The aim of this search is the biaxial strain in its plane that brings the band gap of Sn3PbSe2S2 (single layer) to 1.176 eV within 0.010 eV. All runs use PBE in GPAW. All structures were relaxed beforehand with PBEsol, and I kept them fixed for the calculations reported here. Runs are possible only at -1.5, -0.75, 0, +0.75 and +1.5 %, so the answer has to come from these settings.

I started at 0 %, which gives 1.104 eV. That is too low, but from one run I cannot yet say which way the setting should change. A second run at +1.5 % gives 1.223 eV. The linear estimate from the last two runs is about +0.91 %. At +0.75 %, the nearest setting I can use, the result is 1.177 eV. With that, the target of 1.176 eV is met within the tolerance, after three runs in total.